Take WPb3O6 (Fm-3m). We change its pressure until the volume per atom is 14.955 Å³, within 0.030 Å³. The calculations are LDA, done in VASP. The catch is that runs exist for 0, 1.5, 3 and 6 GPa and for nothing in between.

We start at 1.5 GPa. The result is 15.114 Å³.

The value came out too high. What we know is that pressure lowers the volume per atom. So 3 GPa is the sensible next step. It gives 14.948 Å³.

This meets the target 14.955 Å³ within the tolerance. No more runs are needed.